Searching crystals that contain tin for a chosen band gap

We are looking for a crystal with a band gap of 4.14 eV, within 0.10 eV, among 9 crystals that contain tin. The band gap of each candidate is calculated with HSE06 in the unnamed plane-wave code, one by one. For the geometry, an earlier relaxation with PBEsol was used.

To guide the search, the mean atomic mass of each candidate is listed below:

```
candidate       structure  mean atomic mass (u)
Hf3SiGe2Sn2O16       Pmm2                  50.1
Hg2SnPbS4            Cmmm                 106.9
CdCu2SnTe4          I-42m                 108.6
Si6GeSn3              R3m                  59.7
TiSiGeSnO8           Imm2                  32.9
Ba3SrZr2Sn2O12       I4mm                  55.6
Ca3SnO              Pm-3m                  51.0
CdHgSn2S4            P3m1                  84.8
Si3Ge4Sn            P-43m                  61.7
```

Among crystals that contain tin, a higher mean atomic mass has mostly gone together with a smaller band gap in earlier results. That helps decide which candidate to try.

We start with CdCu2SnTe4, which comes out at 0.64 eV.

That falls short of the target, which points to a lower mean atomic mass. The choice is Ba3SrZr2Sn2O12, with a mean atomic mass of 55.6 u, and it comes out at 4.11 eV.

So this is the crystal we set out to find, and it took two runs to get there.